Runs with SevenNet-l3i5 in SevenNet are used to find the biaxial strain in the (110) plane at which Li2S (antifluorite) reaches a mean nearest-neighbour distance of 2.481 Å. A deviation of up to 0.001 Å is accepted. Calculations can be done for 0, +1.2, +2.4 and +3.6 % and for no other setting.

The search begins with a run at 0 %, which gives 2.478 Å. The current value is too low. The next setting follows from physics, because stretching a crystal usually moves its atoms apart. We choose +2.4 %. It yields 2.486 Å. By a linear estimate, the target lies at about +0.9 %. The next run is at +1.2 %, the nearest available setting. It yields 2.482 Å. This result meets the target. The search stops after three runs.

Here are the runs described above, listed in the order made.

```json
[
  {"strain (%)": 0, "mean nearest-neighbour distance (Å)": 2.478},
  {"strain (%)": 2.4, "mean nearest-neighbour distance (Å)": 2.486},
  {"strain (%)": 1.2, "mean nearest-neighbour distance (Å)": 2.482}
]
```